### Determination of the pressure at which Al2B2SbN3 (P3m1) attains a prescribed change in volume per atom

The aim is to find the pressure that brings the change in volume per atom of Al2B2SbN3 (P3m1) to -9.6 %, within 0.3 %. This is done by a sequence of calculations with PET-OMAD-S in UPET. The settings open to calculation are restricted to 5, 10, 15 and 20 GPa.

A value of -5.3 % results from the first run, at 10 GPa. Because the value is too high and the direction of the required change is not yet known, a second calculation is performed at 15 GPa. The result is -7.5 %. A linear estimate from the last two runs places the target at about 19.8 GPa. The run is therefore made at 20 GPa, the nearest available setting, and yields -9.5 %. The deviation from the target of -9.6 % is within the tolerance, so the search stops here, after three runs in all.